In this exercise, the biaxial strain in the (10-10) plane is varied until the mean nearest-neighbour distance of In4Se3S3 (R32) lies within 0.002 Å of 2.647 Å. The mean nearest-neighbour distance is calculated with PBE in the unnamed code. Runs can only be set up at the following settings: -3.6, -2.4, -1.2 and 0 %.

The first run, at 0 %, gives 2.664 Å. So far the result is too high, and it is known that stretching a crystal usually moves its atoms apart. The search therefore continues with -1.2 % and obtains 2.646 Å. The target of 2.647 Å is now met within the tolerance, and the search is complete.